## Selecting from films with (10-10) faces by ionisation energy

Among 14 films with (10-10) faces, we look for one with an ionisation energy of 5.62 eV within 0.20 eV. HSE06@PBE calculations in GPAW handle one candidate after the other. The calculations start from structures already relaxed with PBEsol.

The table below shows the band gap of each candidate, as found in earlier calculations.

\begin{tabular}{lrrr}
\hline
candidate & crystal structure & film & band gap (eV) \\
\hline
BaNaP(10-10) & P-62m & 6.8 Å & 1.086 \\
Sr2MgH5Cl(10-10) & – & 9 Å, Cl at the surface & 3.324 \\
Cs5RbCl6(10-10) & P-3m1 & 12.6 Å & 4.469 \\
Mg2ZnO3(10-10) & P-3m1 & 5.2 Å & 2.858 \\
Sr2MgH5I(10-10) & – & 9 Å, I at the surface & 3.017 \\
BaP2C(10-10) & R-3m & 6.0 Å & 0.450 \\
AlInO3(10-10) & P6\_3/mmc & 5.6 Å & 3.181 \\
Sr2MgH6(10-10) & – & 9 Å, H at the surface & 2.422 \\
CsRbCl2(10-10) & P-3m1 & 4.0 Å & 5.691 \\
AlGa3In2As6(10-10) & P31m & 18.4 Å & 1.331 \\
ZnO(10-10) & wurtzite & 5.6 Å & 2.992 \\
MgTe(10-10) & wurtzite & 4.0 Å & 3.631 \\
BN(10-10) & wurtzite & 6.6 Å & 5.504 \\
Al6SbAs3P2(10-10) & P31m & 18.1 Å & 2.101 \\
\hline
\end{tabular}

This trend holds for films with (10-10) faces in earlier results: as the band gap gets larger, the ionisation energy mostly gets higher. It guides which candidate comes next.

The first candidate is Mg2ZnO3(10-10), with an ionisation energy of 6.92 eV. Since the value is too high, we move to a smaller band gap and calculate AlGa3In2As6(10-10) (1.331 eV), which yields 5.21 eV. A linear estimate from the last two results places the target near a band gap of 1.697 eV. The closest remaining candidate is Al6SbAs3P2(10-10), at 2.101 eV, which yields 5.67 eV. With this result inside the tolerance, the search is complete.